The task is to find the strain along [1-100] under uniaxial stress at which Li2HCl (R-3m) has a minimum direct gap of 3.943 eV, within 0.008 eV. The runs use PBE in Elk. The geometries come from an earlier relaxation with PBEsol. The set of possible settings is fixed. It consists of 0, +1, +2 and +3 %.

A first calculation at 0 % yields 4.072 eV. A value that is too high at an end setting leaves one direction open. The search takes that direction. +2 % gives 3.962 eV. The step was in the right direction. It was too small. At +3 % the value is 3.921 eV. No setting reaches 3.943 eV within the tolerance. The two neighbouring settings +2 % and +3 % give results on either side of it. Of these, +2 % is closer, with 3.962 eV. Drawing a straight line between the results gives roughly +2.5 %.

The following table gives each run in the order it was made.

```
strain (%)	minimum direct gap (eV)
0	4.072
2	3.962
3	3.921
```